Calculations with r2SCAN+rVV10 in the unnamed plane-wave code are made for one candidate at a time to find which of 15 crystals that contain sulfur has a minimum direct gap of 1.64 eV to within 0.08 eV.

Starting point: mean nearest-neighbour distance per candidate, from earlier calculations.

| candidate | structure | mean nearest-neighbour distance (Å) |
|---|---|---|
| K5AgS3 | P-62m | 2.8693 |
| HfSeS | P-3m1 | 2.6054 |
| MgZn4S5 | I-4m2 | 2.3400 |
| CaTi2PbSO5 | Amm2 | 2.0111 |
| HfPtSe2S2 | P2/m | 2.4838 |
| Sc2GeS4 | R3m | 2.4960 |
| Pt2SnS6 | P-3m1 | 2.4474 |
| Cu2SiS3 | Cmc2_1 | 2.1665 |
| Ge2SeS | Pmn2_1 | 2.4788 |
| MoTeS | R3m | 2.5221 |
| PtSnS4 | Imma | 2.4217 |
| HgPbS2 | I4/mcm | 2.7380 |
| CS2 | Pnma | 1.5529 |
| PtSnS4 | P2/m | 2.4243 |
| Be4S3O | P-43m | 1.8790 |

For crystals that contain sulfur, earlier results link a larger mean nearest-neighbour distance to a mostly smaller minimum direct gap. The next candidate is chosen on that basis.

The search begins with Ge2SeS, for which the result is 1.26 eV. The value falls short of the target. Next is MgZn4S5, which has a smaller mean nearest-neighbour distance (2.3400 Å). Result: 2.89 eV. The last two results, joined by a straight line, point to a mean nearest-neighbour distance of roughly 2.4464 Å. Next: Pt2SnS6 (2.4474 Å), result 1.40 eV. A straight line through the last two results puts the target at a mean nearest-neighbour distance of about 2.4301 Å. Of the remaining candidates, PtSnS4 (P2/m) (2.4243 Å) is nearest. It gives 1.58 eV. This crystal meets the target, and no further candidates need to be checked.